At which biaxial strain in its plane does the minimum direct gap of Hf3TeS5 (single layer) come to 1.512 eV, within 0.010 eV? This question is answered here with PBE calculations in VASP. Only the settings 0, +1.5, +3 and +6 % were available for the runs.

The search begins at 0 %, where the result is 1.435 eV. A value below the target was obtained in the first run, which used a setting at one end of the range. The search is therefore continued on the one remaining side, with +1.5 %. The result is 1.518 eV. As this falls within the allowed deviation from 1.512 eV, the search stopped here, having taken two runs in total. If one interpolates between the runs, the value of exactly 1.512 eV would lie at about +1.39 %.